Worked exercise: from a list of 14 crystals that contain lanthanum, identify one with a minimum direct gap of 2.842 eV, give or take 0.100 eV. The calculations use HSE06@PBE in GPAW 26.7.0 and are done one by one. All geometries were taken from earlier relaxations with LDA. The table lists the candidates together with their mean atomic masses, which are already known.

```
candidate         structure  mean atomic mass (u)
LaYO3                 P-3m1                 55.16
LaTaO4                P-4m2                 63.98
RbLaO2                 R-3m                 64.09
La2LuNbO7              Ama2                 59.79
KLaO2                  R-3m                 52.50
LaAgI4               Pmc2_1                125.73
LaAlO3     cubic perovskite                 42.78
LaLuNb2O8                C2                 52.31
LaAgO2                 R-3m                 69.69
NaLaZr2O6                Cm                 44.03
NaLaZr2O6             Fm-3m                 44.03
CsLaO2                 P4mm                 75.95
LaYTa2O8                 P2                 59.81
LaTaO4               Cmc2_1                 63.98
```

We are guided by earlier results for crystals that contain lanthanum: within this group, a higher mean atomic mass mostly goes with a smaller minimum direct gap.

For the first candidate, RbLaO2, we obtain a minimum direct gap of 4.875 eV. That is too high, so we turn to a crystal with a higher mean atomic mass: CsLaO2, whose mean atomic mass is 75.95 u. It gives 2.899 eV. This is the crystal we were looking for, so the search ends here.